In this exercise we ask at which pressure the volume per atom of VPtS4 (P2/m) reaches 17.167 Å³, within 0.030 Å³. We answer it with PBE+D3(BJ) calculations in VASP. Only the settings 0, 0.5, 1 and 2 GPa are open to us, so we work with these.

The first run, at 0 GPa, gives 17.360 Å³. The value so far is too high. Since pressure lowers the volume per atom, the next setting should be 1 GPa. It gives 17.019 Å³. Drawing a straight line through the last two points, we expect the target near 0.57 GPa. We run the closest setting, 0.5 GPa, and get 17.180 Å³. We are within the tolerance now, and the search stops.